For CdHg3O4 (Pm) we are looking for the biaxial strain in the (010) plane that gives a strain normal to the plane of 2.928 %, with a tolerance of 0.300 %. The calculations use LDA in CP2K. The settings we can run are -2, -1, +1 and +2 %, and those are the only ones available to us.

We begin at -1 %, which gives 1.411 %. Here the physics tells us where to go: a crystal that is stretched in a plane usually gets thinner across it. Our value is too low, so we step to -2 % and get 2.796 %. That falls within the tolerance, so we are done.